Task: pick out, from 12 films that contain phosphorus, one with a minimum direct gap of 0.39 eV (within 0.07 eV). The minimum direct gap comes from PBE runs in GPAW, one crystal per run. Each candidate's mean nearest-neighbour distance is already known from earlier work. Here they are.

```json
[
  {"candidate": "In2AsP(11-20)", "crystal structure": "P3m1", "film": "8.6 Å", "mean nearest-neighbour distance (Å)": 2.57},
  {"candidate": "B2SbP(11-20)", "crystal structure": "P3m1", "film": "6.9 Å", "mean nearest-neighbour distance (Å)": 1.99},
  {"candidate": "K4BeAsP(11-20)", "crystal structure": "R3m", "film": "14.2 Å", "mean nearest-neighbour distance (Å)": 2.72},
  {"candidate": "Al2In3As4P(010)", "crystal structure": "Cm", "film": "6.3 Å", "mean nearest-neighbour distance (Å)": 2.49},
  {"candidate": "Li3PS4(100)", "crystal structure": "I-42m", "film": "14.0 Å", "mean nearest-neighbour distance (Å)": 2.18},
  {"candidate": "In5AsP4(100)", "crystal structure": "Imm2", "film": "8.5 Å", "mean nearest-neighbour distance (Å)": 2.56},
  {"candidate": "Al4InAs2P3(010)", "crystal structure": "Cm", "film": "6.0 Å", "mean nearest-neighbour distance (Å)": 2.40},
  {"candidate": "Al3AsP2(100)", "crystal structure": "I-4m2", "film": "3.9 Å", "mean nearest-neighbour distance (Å)": 2.33},
  {"candidate": "CaCd2P2(11-20)", "crystal structure": "P-3m1", "film": "6.5 Å", "mean nearest-neighbour distance (Å)": 2.67},
  {"candidate": "AlPO4(001)", "crystal structure": "P2_1", "film": "13.5 Å", "mean nearest-neighbour distance (Å)": 1.58},
  {"candidate": "ZnGeP2(110)", "crystal structure": "I-42d", "film": "9.7 Å", "mean nearest-neighbour distance (Å)": 2.33},
  {"candidate": "AlIn2AsP2(010)", "crystal structure": "Imm2", "film": "12.4 Å", "mean nearest-neighbour distance (Å)": 2.46}
]
```

Among films that contain phosphorus, a larger mean nearest-neighbour distance mostly goes with a smaller minimum direct gap. We use this to choose the next candidate.

Al2In3As4P(010) comes first. Its minimum direct gap is 0.85 eV. A larger mean nearest-neighbour distance should bring the value down. So we try CaCd2P2(11-20), at 2.67 Å. The result is 0.47 eV. Drawing a straight line through the last two results suggests a mean nearest-neighbour distance of about 2.71 Å. Next is K4BeAsP(11-20), which comes nearest with 2.72 Å. It returns 0.43 eV. This crystal meets the target of 0.39 eV. The search is complete.